In this protocol the surface energy of 13 films that contain aluminium is calculated one crystal after the other with EAM in LAMMPS until one of them reaches 0.723 J/m² within 0.040 J/m². Values of the mean nearest-neighbour distance from earlier calculations are available for all candidates and are listed below.

```json
[
  {"candidate": "Al5Ni(001)", "crystal structure": "P2/m", "film": "6.6 Å", "mean nearest-neighbour distance (Å)": 2.6201},
  {"candidate": "AlCuAg2(11-20)", "crystal structure": "P3m1", "film": "7.1 Å", "mean nearest-neighbour distance (Å)": 2.6628},
  {"candidate": "Al2CuAg2(001)", "crystal structure": "C2/m", "film": "13.9 Å", "mean nearest-neighbour distance (Å)": 2.7601},
  {"candidate": "AlNi(11-20)", "crystal structure": "R-3m", "film": "8.1 Å", "mean nearest-neighbour distance (Å)": 2.4676},
  {"candidate": "Al3Ni(010)", "crystal structure": "C2/m", "film": "4.2 Å", "mean nearest-neighbour distance (Å)": 2.6057},
  {"candidate": "MgAl2(010)", "crystal structure": "Cmmm", "film": "18.9 Å", "mean nearest-neighbour distance (Å)": 2.8756},
  {"candidate": "Al6Co(100)", "crystal structure": "C2/m", "film": "8.6 Å", "mean nearest-neighbour distance (Å)": 2.5316},
  {"candidate": "Al2NiAg(010)", "crystal structure": "C2/m", "film": "8.5 Å", "mean nearest-neighbour distance (Å)": 2.6482},
  {"candidate": "AlCu2Ag2(11-20)", "crystal structure": "R3m", "film": "7.0 Å", "mean nearest-neighbour distance (Å)": 2.6157},
  {"candidate": "AlCu3(111)", "crystal structure": "Cu3Au type", "film": "4.3 Å", "mean nearest-neighbour distance (Å)": 2.5232},
  {"candidate": "TiAl2Cu(100)", "crystal structure": "Imm2", "film": "8.2 Å", "mean nearest-neighbour distance (Å)": 2.7066},
  {"candidate": "Al3Cu3Ag(11-20)", "crystal structure": "R3m", "film": "6.9 Å", "mean nearest-neighbour distance (Å)": 2.6136},
  {"candidate": "Al4Ni3(001)", "crystal structure": "C2/m", "film": "13.5 Å", "mean nearest-neighbour distance (Å)": 2.3930}
]
```

For films that contain aluminium, earlier results indicate that a larger mean nearest-neighbour distance mostly comes with a lower surface energy, so the next candidate is picked accordingly.

The first candidate is Al5Ni(001), for which the surface energy comes out as 1.018 J/m².

Because the last result is too high, we move to Al2CuAg2(001), whose mean nearest-neighbour distance of 2.7601 Å is larger. The calculation yields 1.215 J/m².

With Al2CuAg2(001) the value moved in the wrong direction, so the mean nearest-neighbour distance alone does not decide the result. Nevertheless, the search is continued. To bring the value down toward the target, a crystal with a larger mean nearest-neighbour distance is chosen next: MgAl2(010), at 2.8756 Å, which gives 0.721 J/m².

This lies within the tolerance around the target of 0.723 J/m², so this crystal is the one sought, found after three runs.